For PbTiO3 (P4mm), the pressure is varied until the density is 8.72 g/cm³ within 0.08 g/cm³. All runs use PBE in VASP. No settings other than 0, 4, 8 and 16 GPa are available for runs.

A first run at 0 GPa yields 7.16 g/cm³. The value so far is too low. Since pressure raises the density, the next run uses 4 GPa, which gives 7.93 g/cm³. By a straight line through the last two runs, the target lies near 8.1 GPa. At 8 GPa, the nearest available setting, the result is 8.27 g/cm³. A linear estimate through the last two results gives about 13.3 GPa. Nearest available is 16 GPa: 8.67 g/cm³. That is close enough to the target, so the search stops here.